## SnC (P6_3mc): pressure required for a specified lattice parameter a

Calculations with PBEsol in GPAW are used to find the pressure at which SnC (P6_3mc) has a lattice parameter a of 3.44 Å, within 0.01 Å. The set of permitted settings is limited to 0, 4, 8, 12 and 16 GPa.

At 0 GPa, the first run yields 3.55 Å. The current value is too high. Since pressure usually shortens the lattice parameters, the next run uses 4 GPa, which gives 3.52 Å. The linear estimate from the last two runs is about 14.7 GPa. The run at 16 GPa, the closest available setting, gives 3.44 Å. The target of 3.44 Å is met within the tolerance after three runs.